A search is made among 9 crystals that contain yttrium for an effective electron mass of 0.30 mₑ, within 0.03 mₑ. One candidate at a time is calculated, with LAK in VASP. The geometries used here come from an earlier relaxation with PBE. The candidates and their band gap, taken from earlier calculations:

```
candidate	band gap (eV)
La3YO6 (P3m1)	4.4
Y4AlGa3N8 (Pm)	1.5
LaLu2YO6 (R32)	4.8
YScAlGaN4 (P2/m)	1.4
LiYTeSe (P3m1)	1.5
CaY2S4 (spinel)	3.2
YScN2 (I4_1/amd)	0.7
Y2Sc4GaN7 (R3m)	0.8
LaYSc2O6 (R32)	4.7
```

Among crystals that contain yttrium, a larger band gap has mostly gone with a larger effective electron mass in earlier results. The choice is guided by this. YScAlGaN4 is calculated first. Its effective electron mass comes out as 0.18 mₑ. Too low. Next comes Y4AlGa3N8, whose band gap is larger (1.5 eV). Result: 0.29 mₑ. The target of 0.30 mₑ is met by this crystal. The search is complete after two runs.